For NiB (Cmcm), the biaxial strain in the (001) plane was sought at which the volume per atom equals 7.99 Å³ to within 0.01 Å³, using the unnamed plane-wave code with r2SCAN. Only the settings 0, +1, +2 and +3 % can be used for the runs.

Starting at +2 % gave 8.07 Å³.

Because stretching a crystal usually gives it more volume, a result that is too high indicates on which side the next setting lies. +1 % was therefore run, giving 7.99 Å³. This is within the tolerance of the target, and the search was ended after two runs.